## Finding the right biaxial strain in the (0001) plane for a chosen minimum direct gap in ScGaN2 (P3m1)

For ScGaN2 (P3m1), the aim is a minimum direct gap of 3.13 eV, within 0.06 eV. The question is what biaxial strain in the (0001) plane gets there, and HSE06 calculations in VASP 6.6.1 answer it. The atoms sit where a prior relaxation with PBEsol placed them. The calculations can only be run at a fixed set of settings: -3, -1.5, 0, +1.5 and +3 %.

To begin with, a calculation at +3 % yields 2.66 eV.

A shortfall at the very edge of the range tells us where not to look. The search therefore continues on the one remaining side with 0 %, which returns 3.56 eV.

A straight line through the last two runs reaches the target at about +1.4 %. The nearest available setting is +1.5 %, which gives 3.14 eV.

Close enough: the search is complete.